## Strain along [111] under uniaxial stress required for a target transverse strain in Zr6ZnNi (Pm-3)

Target: a transverse strain of 0.3 % for Zr6ZnNi (Pm-3), to within 0.1 %. Variable: strain along [111] under uniaxial stress. Calculations: PET-MAD-S 1.6, UPET. Calculations are available only at -1.6, -0.8, +0.8 and +1.6 %.

The first run, at +0.8 %, gives -0.3 %. The result is too low. The next setting, -1.6 %, was taken on the side indicated by the fact that a crystal that is stretched in one direction usually shrinks across it. It gave 0.6 %. A straight line through the last two runs reaches the target at about -0.80 %. The nearest available setting is -0.8 %, which gives 0.3 %. This meets the target within the tolerance. No further runs were made.

The table below gives every run in chronological order.

| strain (%) | transverse strain (%) |
|---|---|
| 0.8 | -0.3 |
| -1.6 | 0.6 |
| -0.8 | 0.3 |